**Pressure as a control on the change in volume per atom of ZnCd3Pb2Se6 (P4/mmm)**

Calculations with PBEsol in the unnamed plane-wave code are used to determine the pressure at which ZnCd3Pb2Se6 (P4/mmm) has a change in volume per atom of -1.60 %, to within 0.10 %. It should be kept in mind that the calculations were restricted to 0.5, 1, 1.5 and 2 GPa.

The search opens with a run at 2 GPa, which gives -2.99 %. With the extreme setting already giving too low a value, the search can only proceed in one direction. The next run therefore uses 1 GPa, and the value it gives is -1.56 %. With the result now inside the tolerance, the search ends. It required two runs in all.